## Share of Se replaced by Te required for a specified mean nearest-neighbour distance in GeSe (single layer)

Objective: find the share of Se replaced by Te at which the mean nearest-neighbour distance of GeSe (single layer) reaches 2.73 Å, within 0.01 Å. Method: PBE calculations in Quantum ESPRESSO 7.5. Runs are available only at the following settings: 0, 25, 50, 75 and 100 %.

The search starts at 0 %, which gives 2.53 Å.

The first run used an end setting of the range and the result was too low. Only settings on one side remain. The next run uses 25 %, which gives 2.58 Å.

By a linear estimate, the target lies at about 100 %. Running at the nearest available setting, 100 %, gives 2.73 Å.

This is within tolerance of the target, and the search ends.